We are looking for a crystal among 11 crystals that contain tin with a longitudinal speed of sound of 4.8 km/s, give or take 0.1 km/s. Each candidate is calculated in turn with MACE-MPA-0 in MACE.

For each candidate, the mean nearest-neighbour distance is already known from earlier calculations:

| candidate | structure | mean nearest-neighbour distance (Å) |
|---|---|---|
| KLaSn2O6 | Pmm2 | 2.2079 |
| Ba4HfTi2SnO12 | I4/mmm | 2.1983 |
| Cd2SiSnO6 | Fm-3m | 1.9928 |
| SnS | rock salt | 2.9295 |
| AuRhSn2 | P-3m1 | 2.7297 |
| Hf4Cd3SnO12 | Im-3 | 2.1601 |
| CuAu2Sn3 | C2/m | 2.7499 |
| AgAuPd2Sn | P3m1 | 2.7248 |
| HfGeSn2O8 | Cmm2 | 1.9898 |
| Ni6SiGeSn | P-6 | 2.3335 |
| Ba2GeSnO6 | P4/mmm | 2.1592 |

For crystals that contain tin, earlier results suggest that the mean nearest-neighbour distance and the longitudinal speed of sound tend to move in opposite directions: a larger mean nearest-neighbour distance mostly means a lower longitudinal speed of sound. That guides which candidate to try.

First up is Ba2GeSnO6, with a longitudinal speed of sound of 6.1 km/s. To bring the value down, we choose a crystal with a larger mean nearest-neighbour distance, namely Ni6SiGeSn (2.3335 Å). The result is 4.8 km/s. So this crystal matches within the tolerance, and the search stops here.